Target: a change in volume per atom of -0.438 %, within 0.100 %, among 12 sulfur-doped crystals. Candidates are calculated sequentially with PET-OMAD-S in UPET.

Earlier calculations give the following values of distance to the site's neighbours for the candidates.

```
candidate   crystal structure                     defect  mean distance to neighbours (Å)
Zn3P2                    Ia-3  S-doped, cell of 40 atoms                            2.536
Zn3Sn2PbP6              P-4m2  S-doped, cell of 24 atoms                            2.515
In5As4P                   R3m  S-doped, cell of 30 atoms                            2.651
WMoN2                    P3m1  S-doped, cell of 32 atoms                            2.340
WMoC2                   P-3m1  S-doped, cell of 36 atoms                            2.334
Zr5C2N3                  R-3m  S-doped, cell of 40 atoms                            2.453
Ca2AsCl                  P3m1  S-doped, cell of 36 atoms                            2.748
TiMoN                    Imma  S-doped, cell of 30 atoms                            2.281
HgSe              zinc blende  S-doped, cell of 54 atoms                            2.560
CdHg4Te5                  R3m  S-doped, cell of 30 atoms                            2.586
Al4AsP3                   R3m  S-doped, cell of 32 atoms                            2.438
BaIr2P2                I4/mmm  S-doped, cell of 25 atoms                            2.413
```

The choice of candidate is guided by earlier results for sulfur-doped crystals: in these, the distance to the site's neighbours and change in volume per atom mostly move in opposite directions, so a larger distance to the site's neighbours points to a smaller change in volume per atom. The first candidate is S-doped Zn3P2, with a calculated change in volume per atom of 0.366 %. The result lies above the target. We therefore move to a larger distance to the site's neighbours and try S-doped CdHg4Te5 (2.586 Å), which gives -2.052 %. A linear estimate from the last two results suggests a distance to the site's neighbours of roughly 2.553 Å. The nearest remaining candidate is S-doped HgSe, at 2.560 Å, which yields -0.481 %. As this falls within the tolerance, the search ends with this crystal after three runs.